## Adjusting the biaxial strain in the (001) plane to reach a set mean nearest-neighbour distance in Co2Ni3Si10 (Immm)

At which biaxial strain in the (001) plane does the mean nearest-neighbour distance of Co2Ni3Si10 (Immm) come to 2.3290 Å, within 0.0010 Å? This was determined from MACE-MPA-0 calculations performed in MACE. Runs are available at -1.2, 0, +1.2 and +2.4 % and at no other settings.

We began at 0 %, which yielded 2.3169 Å. The value obtained so far was too low. Since stretching a crystal usually moves its atoms apart, the next run used +1.2 %, which gave 2.3224 Å. A linear estimate based on the last two runs places the target near +2.6 %. We therefore calculated at +2.4 %, the closest available setting, and obtained 2.3290 Å. With this value inside the tolerance, the search was concluded.